Setting the lattice parameter c of MgZrAl2O6 (R32) by varying the pressure

Calculations with rigid-ion Morse in LAMMPS are used to find a pressure for MgZrAl2O6 (R32). At that setting, the lattice parameter c should equal 12.4673 Å within 0.0080 Å. Only the settings 0, 1.5, 3, 4.5 and 6 GPa can be computed. Values between them are not available.

We begin at 0 GPa. The result is 12.5117 Å. The current value is too high. We recall that pressure usually shortens the lattice parameters. This points to 1.5 GPa as the next setting, and the calculation gives 12.4708 Å. The target of 12.4673 Å is thus met. The search required two runs.